## Selection of crystals of space group R3m by band gap

Starting from 9 crystals of space group R3m, candidates were calculated one by one with RPBE in VASP 6.6.1 to find one with a band gap of 0.5 eV, within 0.1 eV.

Values of the formation energy were available from earlier calculations for all candidates. They are collected in the table below.

| candidate | formation energy (eV/atom) |
|---|---|
| Al2O3 | -2.74 |
| YScAl2N4 | -1.16 |
| ZrHfPb2O6 | -2.39 |
| GaInSb2 | -0.15 |
| SiC | -0.27 |
| Pb7Se3S4 | -0.51 |
| TaSiC2 | 0.04 |
| ZnSiN2 | -0.32 |
| VWPC | -0.30 |

Earlier results for crystals of space group R3m showed that those with a higher formation energy mostly had a smaller band gap. This guided the choice of candidates. The first candidate was ZrHfPb2O6, with a band gap of 3.2 eV. Since the value was too high, Pb7Se3S4 was calculated next, as its formation energy of -0.51 eV/atom was higher. The result was 0.7 eV. A straight line through the last two results put the target at a formation energy of about -0.36 eV/atom. Of the crystals left, ZnSiN2 came nearest (-0.32 eV/atom), and it gave 0.5 eV. This crystal satisfied the target within the tolerance, and no further candidates were checked.